Search over 8 crystals that contain nickel. Target maximum zone-centre phonon frequency without LO shift: 153.90 cm⁻¹ within 4.00 cm⁻¹. Each candidate is a separate optB86b-vdW calculation in VASP 6.6.1.

The table lists the mean atomic mass of all candidates, known beforehand.

```
candidate	mean atomic mass (u)
NiAu2Sn (P4/mmm)	143
NiPt2Sn (P4/mmm)	142
ZnNi (CsCl type)	62
FeNi (CsCl type)	57
Ni2Si (antifluorite)	48
Co2NiSn (P4/mmm)	74
HfNiSi (half-Heusler)	88
NiCuPdSn (Pmmm)	87
```

Guide for this search: among crystals that contain nickel, those with a higher mean atomic mass mostly have a lower maximum zone-centre phonon frequency without LO shift. This comes from earlier results.

1. First: ZnNi. Result: 240.54 cm⁻¹.
2. That is too high. Next comes a crystal with a higher mean atomic mass: NiCuPdSn, at 87 u. It gives 224.96 cm⁻¹.
3. The result is above the target. NiPt2Sn has a higher mean atomic mass (142 u) and is tried next. It gives 193.57 cm⁻¹.
4. Too high. So the next pick has a higher mean atomic mass. NiAu2Sn, with 143 u, gives 155.26 cm⁻¹.

The target was 153.90 cm⁻¹. This crystal meets it. No further candidates are needed.